At which pressure does the lattice parameter a of Al2GaInO6 (R3) reach 4.983 Å within 0.002 Å? Determined by calculations with PBEsol in Quantum ESPRESSO. Runs are possible only at 0, 2.5, 5 and 7.5 GPa.

At 0 GPa: 5.001 Å. The value so far is too high. Since pressure usually shortens the lattice parameters, the next setting is 5 GPa, which gives 4.968 Å. A straight line through the last two results points to about 2.7 GPa. The nearest setting, 2.5 GPa, gives 4.984 Å. The search is complete after three runs, as this result lies within tolerance.